**Finding the biaxial strain in the (001) plane that gives VCoNiSi6 (I4mm) a chosen density**

The question: at which biaxial strain in the (001) plane does the density of VCoNiSi6 (I4mm) reach 4.39 g/cm³, within 0.01 g/cm³? Calculations with PBE in SIESTA 5.4.2 answer it. Runs are available only at 0, +1, +2 and +3 %.

At 0 %, the first run yields 4.47 g/cm³. At this point the value is too high. A known fact helps here: stretching a crystal usually lowers its density. It points the search toward +1 %. The value for +1 % is 4.43 g/cm³. A straight line through the last two runs reaches the target at about +2.0 %. The nearest available setting is +2 %. It gives 4.39 g/cm³. This falls within the tolerance. No further runs are needed.